Target: a volume per atom of 13.860 Å³ ± 0.020 Å³ for ZrTi2FeNi2 (P2_1/m). The setting varied is biaxial strain in the (001) plane, and each run is a PET-OMAD-S calculation in UPET 0.3.1. The available settings are limited to -1, 0, +1 and +2 %.

The first run, at +1 %, gives 14.122 Å³. The value so far is too high. Since stretching a crystal usually gives it more volume, the next run used -1 %, which gave 13.868 Å³. This is within the tolerance of the target, so the search ends here.